Using MACE 0.3.16 with MACE-MPA-0+D3(BJ), we calculate the formation energy of 13 crystals that contain germanium one by one until one comes to -3.12 eV/atom, within 0.10 eV/atom. For each candidate, the mean nearest-neighbour distance is known from earlier calculations and is shown below.

```
candidate   structure  mean nearest-neighbour distance (Å)
GeSn3Se8        P-3m1                               2.6865
Li2CdGeO4      C222_1                               1.8709
Hg2GeSnP4         I-4                               2.4099
Ge2SnS2O4          P1                               1.8851
Zn4Si3GeP8        P-4                               2.2857
SiGe3O8          Pmmm                               1.8539
PbGeO3           Cmcm                               2.0589
Hf2SiGeO8       I-4m2                               1.7638
SiGeO4          P-3m1                               1.6576
Y2TiGeO6          R32                               2.0059
Hf2SiGeO8         I-4                               1.7941
ZnCu2GeTe4        I-4                               2.5718
Mg2SiGeO6          Cm                               1.8179
```

For crystals that contain germanium, earlier results link a larger mean nearest-neighbour distance to a higher formation energy in most cases. Candidates are picked with this in mind. The calculation for GeSn3Se8, the first candidate, yields a formation energy of -0.35 eV/atom. This is too high, so the next candidate has a smaller mean nearest-neighbour distance: Ge2SnS2O4, with 1.8851 Å. It gives -1.26 eV/atom. To bring the value down, the next candidate has a smaller mean nearest-neighbour distance. This is Hf2SiGeO8 (I-4m2) at 1.7638 Å, giving -3.13 eV/atom. Hf2SiGeO8 (I-4m2) meets the target with -3.13 eV/atom, after three runs.